Aim: a crystal among 15 phosphorus-doped crystals with a substitution energy of 4.8 eV, within 0.2 eV. Method: PBE in Quantum ESPRESSO, one candidate at a time. Before starting, I collect the known change in volume per atom of each candidate from earlier calculations in a table.

\begin{tabular}{lrrr}
\hline
candidate & crystal structure & defect & change in volume (\%) \\
\hline
Zr3CN2 & C2/m & P-doped, cell of 24 atoms & 3.489 \\
NbMoCN & P6\_3mc & P-doped, cell of 32 atoms & 2.556 \\
Si3Sn & R3m & P-doped, cell of 28 atoms & -0.115 \\
Ti2Pt2SiGe & P-4m2 & P-doped, cell of 24 atoms & -0.667 \\
Nb2AlC & R-3m & P-doped, cell of 28 atoms & 3.045 \\
Ti2C & R-3m & P-doped, cell of 36 atoms & 2.234 \\
TaNbO5 & Pm & P-doped, cell of 28 atoms & 1.975 \\
Si5Ge & Imm2 & P-doped, cell of 30 atoms & -0.787 \\
TaN & NiAs type & P-doped, cell of 36 atoms & 2.873 \\
CdS & wurtzite & P-doped, +0.75\% biaxial strain in the (0001) plane, cell of 36 atoms & 0.123 \\
ZrNbO4 & P-4m2 & P-doped, cell of 24 atoms & 9.697 \\
La5YO9 & R3 & P-doped, cell of 30 atoms & 4.611 \\
Li3LaSeC & P3m1 & P-doped, cell of 24 atoms & -1.059 \\
Si5Sn & P3m1 & P-doped, cell of 24 atoms & -0.515 \\
ZrTi3N4 & Cmmm & P-doped, cell of 32 atoms & 3.584 \\
\hline
\end{tabular}

For phosphorus-doped crystals, earlier results show the change in volume per atom and the substitution energy mostly rising together: a larger change in volume per atom, a higher substitution energy. I choose the candidates with this in mind.

Run 1: P-doped CdS, with a substitution energy of 2.4 eV. The last value is too low. I continue with P-doped Nb2AlC, whose change in volume per atom of 3.045 % is larger, and get 1.4 eV. The result for P-doped Nb2AlC went against the expected direction, so the change in volume per atom is not all that matters. I carry on with the search. With the result below the target, I go to a larger change in volume per atom and calculate P-doped ZrNbO4 (9.697 %). It gives 4.9 eV. This crystal is the one I was looking for, so the search ends here.